Screening crystals that contain aluminium by estimated Vickers hardness

Calculations with PBE in Quantum ESPRESSO 7.5 are used, one candidate at a time, to find which of 14 crystals that contain aluminium reaches an estimated Vickers hardness of 10.8 GPa, allowing 0.2 GPa.

Earlier calculations give the bulk modulus of each candidate, as listed in the table below.

```
candidate  structure  bulk modulus (GPa)
Al2GaInP4      P-4m2                  75
AlGaIn2N4         Pm                 145
AlGaInP3        Imm2                  72
AlP         wurtzite                  82
Al2SbP         P-4m2                  63
AlGa2As2P       Imm2                  69
Al2GaAs2P      I-4m2                  70
GaAlSb2        P-4m2                  48
Al4SbAsP2        R3m                  66
Al2GaInN4         Pm                 166
Al3As2P         P3m1                  72
AlGa4P5          I-4                  78
Al2AsP           R3m                  74
Al3SbAsP        P3m1                  63
```

For crystals that contain aluminium, earlier calculations indicate that where the bulk modulus is higher, the estimated Vickers hardness is mostly higher as well. This trend steers the search.

The first candidate is AlGaInP3, with a calculated estimated Vickers hardness of 6.2 GPa. The value is too low, which points to a higher bulk modulus. The next choice, AlGaIn2N4 at 145 GPa, yields 10.9 GPa. The result lies within the allowed deviation from the target, and this crystal ends the search.